**Setting pressure to reach a chosen lattice parameter b in Ge6Te3Se2S (C2/m)**

The lattice parameter b of Ge6Te3Se2S (C2/m) is to be brought to 11.947 Å, within 0.020 Å, by adjusting the pressure. All runs use PBE in VASP. The runs were restricted to 0, 1.5, 3 and 6 GPa, and no other settings can be evaluated.

Starting at 0 GPa, the value obtained is 12.320 Å. At this stage the result is too high. It is known that pressure usually shortens the lattice parameters. The search therefore moves to 1.5 GPa, where the value is 12.214 Å. From the last two runs, a linear estimate puts the target at approximately 5.3 GPa. The nearest setting that can be used is 6 GPa, which gives 11.958 Å. The target is thereby reached within the tolerance, which ends the search after a total of three runs.

For reference, every run from the preceding account is given below in the sequence in which it was made.

| pressure (GPa) | b (Å) |
|---|---|
| 0 | 12.320 |
| 1.5 | 12.214 |
| 6 | 11.958 |